Adjusting share of Cd replaced by Zn to reach a chosen density in CdTe (zinc blende)

The aim of this search is to find the share of Cd replaced by Zn at which the density of CdTe (zinc blende) reaches 5.593 g/cm³, within 0.005 g/cm³. Each setting is checked by a calculation with PBE+D3 in CP2K 2026.2. Calculations are limited to a fixed set of settings, namely 0, 25, 50, 75 and 100 %.

The initial run is made at 50 % and returns 5.625 g/cm³. This is too high, and a single run does not show which way the setting should move, so a second run follows at 100 %. It gives 5.553 g/cm³. A linear estimate based on the last two runs gives about 72 %, and the run at the nearest available setting, 75 %, results in 5.594 g/cm³. This meets the target within the allowed tolerance, and the search ends with three runs in total.